Among 14 crystals that contain phosphorus, one with a maximum zone-centre phonon frequency without LO shift of 665.35 cm⁻¹, within 20.00 cm⁻¹, was searched for by calculating candidates one by one with PET-OMAD-S in UPET 0.3.1. As a starting point, the following table gives the mean nearest-neighbour distance of each candidate from earlier calculations.

```
candidate,structure,mean nearest-neighbour distance (Å)
Al4Sb2AsP,Cm,2.47
Pt6SbP,I4mm,2.62
Ga2InSbP2,P3m1,2.46
NbVPC,R3m,2.19
SrGa2P2,P6_3/mmc,2.55
SrZn2AsP,P4mm,2.56
Cd3BiP,Pmm2,2.71
Al2Ga2P3N,Pm,2.15
In4SiPbP4,Amm2,2.52
Al8As7P,Pm,2.44
NiP2,Pa-3,2.21
NaPN2,I-42d,1.84
Al3GaPN3,P3m1,1.96
Al5As2P2N,R3m,2.25
```

Guided by earlier results for crystals that contain phosphorus, candidates were chosen on the basis that a larger mean nearest-neighbour distance mostly goes with a lower maximum zone-centre phonon frequency without LO shift among them. We began with In4SiPbP4, whose maximum zone-centre phonon frequency without LO shift comes out as 464.65 cm⁻¹. Next, Al5As2P2N was chosen for its smaller mean nearest-neighbour distance of 2.25 Å, since the previous value was too low. It yields 683.37 cm⁻¹. Since its value matches the target of 665.35 cm⁻¹ within the tolerance, this crystal is the one that was looked for.